## The pressure at which GeSn4Te3S2 (I4mm) reaches a target mean nearest-neighbour distance

At which pressure does GeSn4Te3S2 (I4mm) have a mean nearest-neighbour distance of 2.8767 Å, within 0.0006 Å? We answer this question with WC calculations in SIESTA. For this question, the available settings are 0, 0.5, 1 and 1.5 GPa, and we cannot compute any values in between.

The search starts at 0.5 GPa, where the result is 2.8781 Å. The current value is too high, and pressure usually brings the atoms closer together. The next setting is therefore 1 GPa. It returns 2.8766 Å. This lies within the tolerance of the target, so the search ends after two runs.